## Finding the pressure that gives CoGe2 (Cmce) a target lattice parameter a

Target: a lattice parameter a of 10.5162 Å for CoGe2 (Cmce), to within 0.0100 Å, by varying the pressure. Calculations were done with PET-OMAD-S in UPET. We can carry out calculations at 0, 2, 4 and 8 GPa, and at no other settings.

We started at 0 GPa, which gives 10.7210 Å. Because pressure usually shortens the lattice parameters, a result that is too high calls for a move towards 2 GPa. That run gives 10.6663 Å. The last two points, joined by a straight line, meet the target at about 7.5 GPa. We used 8 GPa, the nearest setting, which gives 10.5228 Å. Close enough to 10.5162 Å, so the search is complete.